For ScInCdO4 (R3m), find the pressure that gives a lattice parameter c of 27.4073 Å, within 0.0400 Å. Method PET-MAD-S 1.6, program UPET. The settings are limited to 0, 3, 6 and 12 GPa.

At 0 GPa the result is 27.7651 Å. So far the value is too high. It is known that pressure usually shortens the lattice parameters, so the next run uses 6 GPa and gives 27.3839 Å. The target of 27.4073 Å is met within tolerance, so the search stops here. An interpolation between runs puts exactly 27.4073 Å at about 5.63 GPa.